Screening crystals of three elements by longitudinal speed of sound

From 12 crystals of three elements, find one with a longitudinal speed of sound of 3.666 km/s, to within 0.100 km/s. Candidates are calculated singly with MACE-MPA-0 in MACE.

From earlier calculations, the candidates have the volumes per atom shown in the table.

```
candidate                   volume per atom (Å³)
SrMgO2 (Pnma)                             14.294
Al2CS (I-42d)                             15.078
ScTaO4 (P2_1)                             11.196
TiNiS2 (Imm2)                             14.852
Ni2CuTe4 (spinel)                         22.862
Ta2Co3Si4 (P-3m1)                         14.417
Nb2FePt3 (R-3m)                           16.003
CsGeBr3 (cubic perovskite)                35.728
IrRuO4 (Cmmm)                             11.020
PdPtSi2 (P2_1/m)                          14.977
ZrTi5O6 (P-62m)                           10.623
HfTiS4 (Pc)                               18.620
```

Among crystals of three elements, a larger volume per atom has mostly gone with a lower longitudinal speed of sound in earlier results, so the search uses this as a guide.

The first candidate is PdPtSi2, with a longitudinal speed of sound of 5.037 km/s.

To bring the value down, HfTiS4 is taken next, since its volume per atom is larger (18.620 Å³). The result is 4.669 km/s.

Too high. Next is Ni2CuTe4, chosen for its larger volume per atom of 22.862 Å³, and it gives 3.608 km/s.

Match found. The search is complete after three runs.